For ScZnInO4 (R3m), which strain along [1-100] under uniaxial stress gives a density of 5.324 g/cm³ within 0.004 g/cm³? Calculations with MACE-MPA-0+D3(BJ) in MACE answer this. Runs are possible at -3, -1.5, 0, +1.5 and +3 % only.

First run, at -3 %: 5.389 g/cm³. Current result: too high. From physics, stretching a crystal usually lowers its density. So the search moves to 0 %. Result: 5.346 g/cm³. By a straight line through the last two results, the target lies at about +1.5 %. Closest setting: +1.5 %. It gives 5.325 g/cm³. This falls within the tolerance, and the search is done.